The question here is which pressure brings the volume per atom of HfSeS (P-3m1) to 20.87 Å³ within 0.20 Å³. It is answered with PBE+D3(BJ) calculations in VASP 6.6.1. The choice is limited to 0, 2, 4 and 8 GPa, because runs were possible only at these settings.

We start at 0 GPa, which gives 22.86 Å³. Up to this point the value was too high. It is known that pressure lowers the volume per atom, so the search moved to 2 GPa and obtained 21.77 Å³. A linear estimate from the last two runs puts the target at about 3.7 GPa, so the next run is at 4 GPa, the nearest setting available. It gives 20.95 Å³. This is within the tolerance, so the search ended after three runs.